Using PBEsol in the unnamed code, we go through 13 zinc-doped crystals that contain oxygen one at a time, looking for a change in volume per atom of 0.4 % within 0.1 %. The table lists the distance to the site's neighbours of each candidate, as known from earlier calculations.

```
candidate,crystal structure,defect,mean distance to neighbours (Å)
Ba2In2O5,Ima2,"Zn-doped, cell of 36 atoms",2.16
GaBO3,R-3c,"Zn-doped, cell of 40 atoms",1.78
LaCu7O12,Im-3,"Zn-doped, cell of 40 atoms",2.03
YAlO3,Pnma,"Zn-doped, cell of 40 atoms",2.02
CoPtO2,R-3m,"Zn-doped, cell of 28 atoms",2.00
AlAgO2,Pna2_1,"Zn-doped, cell of 32 atoms",1.94
LaCuO3,R-3c,"Zn-doped, cell of 40 atoms",2.01
IrO2,rutile,"Zn-doped, cell of 24 atoms",2.02
Ca2Ga2O5,Ima2,"Zn-doped, cell of 36 atoms",2.06
Al3GaO6,R3,"Zn-doped, cell of 40 atoms",2.06
TaNbAl2O8,Cm,"Zn-doped, cell of 36 atoms",2.03
BaCu2O2,I4_1/amd,"Zn-doped, cell of 30 atoms",1.88
Cu2O,Pn-3m,"Zn-doped, cell of 48 atoms",1.92
```

For zinc-doped crystals that contain oxygen, earlier results suggest a simple rule: a larger distance to the site's neighbours mostly means a smaller change in volume per atom. We follow it here.

Starting with Zn-doped LaCuO3, we get 0.6 %. The value is too high. Going to a larger distance to the site's neighbours, the next candidate is Zn-doped LaCu7O12 at 2.03 Å, giving 0.6 %. That is too high, so next we take a crystal with a larger distance to the site's neighbours: Zn-doped Ca2Ga2O5, whose distance to the site's neighbours is 2.06 Å. It gives 0.4 %. This is the crystal we were looking for, found after three runs.